A target band gap among crystals of three elements

Which of 13 crystals of three elements has a band gap of 3.177 eV, within 0.200 eV? We calculate the band gap for one candidate at a time, with TASK in GPAW. The geometries are those relaxed with HSE06, not with the method used for the values.

The table gives the known mean atomic mass of each candidate.

```
candidate         structure  mean atomic mass (u)
CuScO2                 R-3m                 35.12
ScVO4              I4_1/amd                 26.65
SnPbSe2                 R3m                120.96
Sr3CaO4               Pm-3m                 45.87
ScAgS2                I-42d                 54.24
NaAsSe2                 R3m                 63.96
SrSiO3     cubic perovskite                 32.74
SrCaO2                 R-3m                 39.92
MgZn3Se4                 Cm                 67.04
Si3Ge3N8                 R3                 29.59
BaMoO4               I4_1/a                 49.55
CaSnO3     cubic perovskite                 41.36
AlAgSe2               I-42d                 73.20
```

Among crystals of three elements, a higher mean atomic mass mostly goes with a smaller band gap, as earlier results show. This guides our next pick.

BaMoO4 goes first. It gives 5.044 eV. The result lies above the target. The next candidate needs a higher mean atomic mass. We take AlAgSe2 (73.20 u) and get 2.786 eV. The linear estimate gives a mean atomic mass of about 69.10 u. Of the crystals left, MgZn3Se4 lies nearest, at 67.04 u. We get 3.086 eV. This is the crystal we are looking for, so the search ends.